Which of 13 point defects in crystals that contain niobium has a gap between filled and empty levels of 0.18 eV, within 0.04 eV? We calculate the gap between filled and empty levels one candidate at a time with PBE in the unnamed code.

Earlier work has given us the distance to the site's neighbours for all candidates, shown in the following table.

| candidate | crystal structure | defect | mean distance to neighbours (Å) |
|---|---|---|---|
| NbVZnCdO7 | P1 | Al-doped, cell of 44 atoms | 2.072 |
| TaNbAl2N4O2 | P1 | 12.5% C | 1.985 |
| Nb4As3P | C2 | Se-doped, cell of 32 atoms | 2.611 |
| TaNbO5 | P2_1/m | N-doped, cell of 28 atoms | 1.951 |
| K2TaNbO6 | P4/mmm | Ru-doped, cell of 40 atoms | 1.987 |
| Nb2O5 | Pbam | N-doped, cell of 28 atoms | 1.883 |
| Nb6AsP5 | C2 | Zr-doped, cell of 60 atoms | 2.606 |
| NbBiO4 | Pnna | Cl-doped, cell of 48 atoms | 2.570 |
| Nb3VC2 | P3m1 | 25% N | 2.162 |
| TaNb3Sb4 | Cm | Zr-doped, cell of 32 atoms | 2.868 |
| NbFeO4 | I-4m2 | Mn-doped, cell of 48 atoms | 2.038 |
| TaNb2N3 | Cm | Hf-doped, cell of 36 atoms | 2.268 |
| Li2TaNbO6 | R3 | Pb-doped, cell of 40 atoms | 2.528 |

We let earlier results for point defects in crystals that contain niobium guide the choice. In those, the ones with a larger distance to the site's neighbours mostly have a smaller gap between filled and empty levels. For Al-doped NbVZnCdO7, the first candidate, we obtain 0.13 eV. Since the result is below the target, we pick a crystal with a smaller distance to the site's neighbours, namely Mn-doped NbFeO4 (2.038 Å). It gives 0.17 eV. This crystal is the one we were looking for, and the search stops here.